Among 10 crystals of space group P4/mmm, we want one whose net spin moment per atom is 0.67 μB, within 0.07 μB. The net spin moment per atom comes from MS2 calculations in VASP 6.6.1, one crystal at a time. Before these calculations, the structures were relaxed with a different method, PBEsol.

Earlier calculations give the density of states near the Fermi level of each candidate. The table lists them.

| candidate | DOS within 0.2 eV of the Fermi level (states/eV per atom) |
|---|---|
| MnFePt6 | 0.690 |
| Ba2TaRuO6 | 0.205 |
| MnFePd6 | 0.646 |
| MnGa2Co | 0.377 |
| Nd2HgSnO6 | 0.524 |
| MnFeNi6 | 0.411 |
| Fe5Co3Pt2 | 0.554 |
| MnFeCo6 | 0.771 |
| La2TiGaO6 | 0.272 |
| Co6PdPt | 0.803 |

We use a trend from earlier results. In crystals of space group P4/mmm, a higher density of states near the Fermi level usually comes with a larger net spin moment per atom.

The first candidate is MnFePd6. The calculation gives 1.18 μB.

The result is too high, so we go to a lower density of states near the Fermi level. The next candidate is Nd2HgSnO6 (density of states near the Fermi level 0.524 states/eV per atom). We get 0.66 μB.

This matches the target of 0.67 μB. The search ends here.